The question here is at which biaxial strain in the (0001) plane the density of W4SeS7 (R3m) reaches 8.18 g/cm³, within 0.01 g/cm³. It is answered with PBE+D3(BJ) calculations in the unnamed plane-wave code. Calculations for this entry are available only at -1, -0.5, 0, +0.5 and +1 %.

A first calculation at 0 % returns 8.12 g/cm³. Given that stretching a crystal usually lowers its density, a result that is too low calls for a move toward -1 %. The run there gives 8.24 g/cm³. A straight line through the last two runs reaches the target at about -0.50 %. The nearest available setting is -0.5 %, which gives 8.18 g/cm³. With this the result falls inside the tolerance, so no further runs are needed.